We determine the pressure for which the volume per atom of Mg2GeO4 (spinel) comes to 10.230 Å³, within 0.030 Å³, by a sequence of calculations with optB88-vdW in CP2K. At settings other than 0, 3, 6 and 9 GPa, no runs could be done.

At 6 GPa, the first calculation yields 10.073 Å³. The current result is too low, and pressure lowers the volume per atom. This fixes the side on which the next setting is chosen. At 3 GPa the calculation gives 10.246 Å³. With this value the tolerance is met, and the search is complete.